I wanted to find the strain along [001] under uniaxial stress at which the uniaxial stress of MnH4Cl2O2 (C2/m) reaches -0.547 GPa, within 0.100 GPa, using PBEsol calculations in VASP. In this setup, runs are possible only at -3, -1.5, +1.5 and +3 %.

At -3 %, the first result was -1.044 GPa. The last value was too low. Because more stretching needs more tensile stress, I chose -1.5 % for the next run, and it gave -0.502 GPa.

The result lies within the tolerance of the target, so no further runs are needed. The exact target of -0.547 GPa corresponds to roughly -1.62 %, interpolated between the runs.